For Al2NiRu (P4/mmm), the strain along [001] under uniaxial stress giving a density of 7.01 g/cm³ within 0.01 g/cm³ is located by calculations with PBEsol in VASP 6.6.1. Calculations are available only at the following settings: 0, +1.2, +2.4 and +3.6 %.

The first run, at 0 %, gives 7.08 g/cm³. It is known that stretching a crystal usually lowers its density. As the value was too high, the search moved to +1.2 %, and the result was 7.05 g/cm³. A straight line through the last two runs reaches the target at about +2.8 %. The nearest available setting is +2.4 %, which gives 7.01 g/cm³. The deviation from the target is within the tolerance. The search therefore ends.